Which of 16 crystals with the rock-salt structure has a maximum zone-centre phonon frequency without LO shift of 165.1 cm⁻¹ (tolerance 10.0 cm⁻¹)? Candidates are evaluated sequentially with r2SCAN in the unnamed code.

Previously calculated bulk moduli for all candidates are as follows.

```
candidate  bulk modulus (GPa)
ScS                    106.92
TaSi                   169.94
YP                      90.02
InS                     66.26
PbSe                    51.54
PbTe                    42.11
YS                     100.04
InSe                    57.76
YSb                     63.81
SiGe                    90.21
LaP                     76.25
ScSe                    88.47
LaSe                    73.00
VSi                    144.63
MgS                     79.86
TiC                    263.45
```

Previous results for crystals with the rock-salt structure establish a tendency for the maximum zone-centre phonon frequency without LO shift to be higher where the bulk modulus is higher. The search makes use of this.

Starting with TaSi, the maximum zone-centre phonon frequency without LO shift is 363.1 cm⁻¹. The next candidate, ScSe, has a lower bulk modulus of 88.47 GPa, chosen because the last result was too high. Its result is 237.6 cm⁻¹. This is above the target, so the next candidate has a lower bulk modulus: YSb, with a bulk modulus of 63.81 GPa. It gives 158.5 cm⁻¹. With this result, the crystal matching the target of 165.1 cm⁻¹ is found.